# The strain along [110] under uniaxial stress at which BaBiBrO2 (I4mm) reaches a given transverse strain

At what strain along [110] under uniaxial stress does the transverse strain of BaBiBrO2 (I4mm) come to 0.47 %, within 0.05 %? This is answered by calculations with PET-OMAD-S, carried out in UPET 0.3.1. Within this data set, results can only be looked up at -2, -1, +1 and +2 %.

The first setting tried is +2 %, and the result is -0.47 %. Because a crystal that is stretched in one direction usually shrinks across it, a value that is too low tells us which side to search next. The next setting is +1 %, with a result of -0.24 %.

A straight line through the last two runs reaches the target at about -2.1 %. The nearest available setting is -2 %, which gives 0.46 %. That lies close enough to the target of 0.47 %, so no further runs are needed.